We sought the strain along [100] under uniaxial stress at which the density of BaTiO3 (P4mm) reaches 6.290 g/cm³, within 0.004 g/cm³, using LDA calculations in GPAW 26.7.0. Within this study, runs can be made at -2, -1, 0, +1 and +2 % and at no other setting.

Starting from 0 %, we obtain 6.259 g/cm³. At this stage the result was too low. It is known that stretching a crystal usually lowers its density, so -2 % was chosen next, giving 6.292 g/cm³. The result agrees with the target of 6.290 g/cm³ within the tolerance, so the search stopped here.